Target: a formation energy of -0.5241 eV/atom, within 0.1000 eV/atom. Candidates: 8 crystals that contain gallium. Method: PET-MAD-S 1.6 in UPET 0.3.1, one crystal per run. Previous calculations provide the mean nearest-neighbour distance for every candidate:

```
candidate   structure  mean nearest-neighbour distance (Å)
Al3Ga5N8         P3m1                               1.9162
Al3Ga2AsP4        R3m                               2.3745
GaInF6            R-3                               1.9139
BaGaCuF6         P312                               2.0163
AlGaS3             Cc                               2.2339
Cs2LiGaF6       P-3m1                               2.1576
Ga5Sb2As2P       Imm2                               2.4598
GaBAs2         Pmn2_1                               2.1609
```

Earlier results for crystals that contain gallium show that those with a larger mean nearest-neighbour distance mostly have a higher formation energy. We use this to guide the choice of the next candidate.

First up is Cs2LiGaF6, with a calculated formation energy of -3.1068 eV/atom. Since the value is too low, the next choice is Al3Ga2AsP4, whose mean nearest-neighbour distance of 2.3745 Å is larger. It yields -0.6284 eV/atom. Too low. We move to a crystal with a larger mean nearest-neighbour distance, namely Ga5Sb2As2P (2.4598 Å), which gives -0.3435 eV/atom. Result of the search: no match. The values computed so far, read against the search rule, place the required mean nearest-neighbour distance between 2.3745 Å and 2.4598 Å. None of the candidates we have not yet tried lies in that range. The value for Al3Ga2AsP4, -0.6284 eV/atom, was the closest.